For Si5GeN8 (I-4), the pressure giving a band gap of 5.96 eV, with a tolerance of 0.02 eV, was searched for. The calculations were carried out at the GLLB-SC level using GPAW. Prior to these calculations, the structures were relaxed with PBEsol. Runs are available at 0, 4, 8 and 12 GPa only.

A first calculation was made at 0 GPa, yielding 5.80 eV.
A value below the target was obtained in the first run, which used a setting at one end of the range. The search is therefore continued on the one remaining side, with 4 GPa. The result is 5.97 eV.
The target of 5.96 eV is thus met within the tolerance, and the search is ended after two runs.
Interpolation between the runs places the exact target of 5.96 eV at about 3.76 GPa.